**Which biaxial strain in the (001) plane yields the wanted density for ZnGeN2 (Pna2_1)**

Task: find the biaxial strain in the (001) plane at which the density of ZnGeN2 (Pna2_1) reaches 5.78 g/cm³, within 0.02 g/cm³. Calculations with PBE in VASP answer this. The available settings are -2, -1, 0, +1 and +2 %, and nothing in between can be run.

The first run, at −2 %, gives 6.05 g/cm³. So far the result is too high, and stretching a crystal usually lowers its density. That points to −1 %, which gives 5.96 g/cm³. By a linear estimate, the target lies near +1.0 %. The next run uses the nearest setting, +1 %, and returns 5.78 g/cm³. That is within the tolerance of the target, so the search ends.

Listed here in chronological order are all the runs just described.

| strain (%) | density (g/cm³) |
|---|---|
| −2 | 6.05 |
| −1 | 5.96 |
| 1 | 5.78 |